At which biaxial strain in the (0001) plane does the volume per atom of GaInP2 (P3m1) reach 22.7 Å³, within 0.1 Å³? We answer this with MACE-MPA-0+D3(BJ) calculations in MACE 0.3.16. The available settings are -4.5, -3, -1.5 and 0 %. No other settings can be run.

First run: 0 %, giving 23.1 Å³.

So far the result is too high. We know that stretching a crystal usually gives it more volume. This points to -3 %, which gives 22.1 Å³.

A straight line through the last two points gives about -1.2 %. The nearest available setting is -1.5 %. It yields 22.6 Å³.

The result meets the tolerance. We stop here.